Calculations with PBEsol in VASP 6.6.1 serve to determine the biaxial strain in the (0001) plane at which Al3InO6 (R3) reaches an in-plane stress of -5.484 GPa, within 1.000 GPa. The accessible settings are limited to -2, -1, +1 and +2 %, and no intermediate values can be run.

The search starts at +1 %, which gives 4.815 GPa. Because more stretching needs more tensile stress, a value that is too high indicates which side to search next. The choice is -1 %, giving -5.143 GPa. This is within the tolerance of the target, and the search ends.